This search looked for an ionisation energy of 5.89 eV, within 0.05 eV, among 11 films that contain zinc. The ionisation energy was computed candidate by candidate with PBEsol+D3(BJ) in SIESTA 5.4.2. Earlier calculations had already given the band gap for every candidate. These values are shown in the table.

| candidate | crystal structure | film | band gap (eV) |
|---|---|---|---|
| Zn3SeS2(100) | Imm2 | 9.6 Å | 2.461 |
| ZnO(10-10) | wurtzite | 5.6 Å | 1.551 |
| Mg4ZnO5(001) | Immm | 14.8 Å | 1.858 |
| Zn2AsBr(11-20) | R3m | 8.1 Å | 1.363 |
| MgZnO2(11-20) | P3m1 | 8.2 Å | 2.241 |
| ZnCdSe2(11-20) | R3m | 8.3 Å | 1.809 |
| ZnSe(110) | zinc blende | 8.0 Å | 2.128 |
| Zn3Cd2S5(11-20) | R3m | 7.8 Å | 2.449 |
| CdZnS2(11-20) | P3m1 | 3.9 Å | 2.957 |
| ZnCdO2(100) | Pmn2_1 | 10.2 Å | 0.776 |
| ZnHgF4(100) | Cmmm | 14.0 Å | 1.823 |

Among films that contain zinc, a larger band gap had mostly gone with a higher ionisation energy in earlier results. The search used this as a guide, within films that contain zinc only.

The first calculation, for Zn2AsBr(11-20), returned 5.21 eV. Too low. A larger band gap was sought, and ZnHgF4(100), at 1.823 eV, gave 7.85 eV. A straight line through the last two results put the target at a band gap of about 1.481 eV. Of the remaining candidates, ZnO(10-10) came nearest (1.551 eV) and gave 5.92 eV. This was the crystal sought, and the search for 5.89 eV ended after three runs.